# Screening crystals that contain aluminium by band gap

Among 11 crystals that contain aluminium, one with a band gap of 4.45 eV, within 0.07 eV, is wanted. The calculations are done with r2SCAN in the unnamed plane-wave code, candidate by candidate. The formation energy of each candidate is known from earlier calculations and is listed below.

```
candidate           formation energy (eV/atom)
Al3Rh2 (P-3m1)                           -0.89
ZnAlCuSe3 (Cm)                           -0.77
Ta2Al3Cu (R-3m)                          -0.43
AlGa2AsP2 (C222_1)                       -0.56
Sc6Al3GaN10 (Amm2)                       -1.63
AlIn5Sb3As3 (P3m1)                       -0.30
LiAl3 (Cu3Au type)                       -0.09
Sc4AlGaN6 (C2)                           -1.66
Al3Co (P4/mmm)                           -0.23
Al2GaInP4 (Pmm2)                         -0.59
Al2Ga2SiO8 (C2/m)                        -2.70
```

Among crystals that contain aluminium, earlier results suggest that the band gap is mostly smaller when the formation energy is higher. The search makes use of this trend. A first calculation for Al3Rh2 gives 0.00 eV. The value lies below the target. We therefore choose a crystal with a lower formation energy, namely Sc4AlGaN6 (-1.66 eV/atom), which gives 1.14 eV. That is too low. Moving to a lower formation energy, we take Al2Ga2SiO8, whose formation energy is -2.70 eV/atom. Its result is 4.44 eV. Since this is close enough to 4.45 eV, we have found the crystal and stop here after three runs.